## Adjustment of the share of Cu replaced by V for a chosen density of states near the Fermi level of Cu (fcc)

To find the share of Cu replaced by V that gives Cu (fcc) a density of states near the Fermi level of 0.482 states/eV per atom within 0.010 states/eV per atom, I ran a series of r2SCAN+rVV10 calculations with the unnamed code. I could run the calculations only at the following settings: 0, 3.7, 6.25 and 12.5 %.

At 6.25 %, the first calculation yielded 0.378 states/eV per atom. The value was too low. Since one run alone does not indicate the direction, a second run followed at 3.7 %, giving 0.363 states/eV per atom.

Reversing direction, I calculated at 12.5 % and obtained 0.476 states/eV per atom. This falls within the tolerance, and the search was complete.